### Finding the strain along [100] under uniaxial stress that gives ScAl2GaN4 (P4mm) a target minimum optical phonon frequency

Using VASP 6.6.1 at the PBE level, we search for the strain along [100] under uniaxial stress that brings the minimum optical phonon frequency of ScAl2GaN4 (P4mm) to 144.80 cm⁻¹ within 1.00 cm⁻¹. The accessible settings are limited to -3, -2, -1 and 0 %.

Starting from -2 %, the result is 148.91 cm⁻¹. Above target after one run, the search continues at -3 %, with a result of 149.78 cm⁻¹. Since the previous step moved away from the target, the search turns to 0 %, yielding 141.55 cm⁻¹. Linear estimation from the last two points suggests about -1.2 %, so -1 % is run next, yielding 146.57 cm⁻¹. Although the target of 144.80 cm⁻¹ falls between the results for -1 % and 0 %, neither neighbouring setting is within the tolerance. The nearest result, 146.57 cm⁻¹, comes from -1 %. Interpolating linearly gives an estimate of about -0.6 %.